### Finding the biaxial strain in the (0001) plane that gives HfTiS4 (P-3m1) the in-plane stress we want

At what biaxial strain in the (0001) plane does the in-plane stress of HfTiS4 (P-3m1) reach 3.12 GPa, to within 0.30 GPa? In this example we answer that question with rev-vdW-DF2 calculations in VASP 6.6.1. Each calculation has to use one of the settings listed here: -2, -1, +1 and +2 %.

A first run at +1 % returns 1.66 GPa.

At the moment the value is too low. It helps to recall that more stretching needs more tensile stress. Following this, we choose +2 %, and the result is 3.15 GPa.

This is near enough to 3.12 GPa, so we stop after two runs.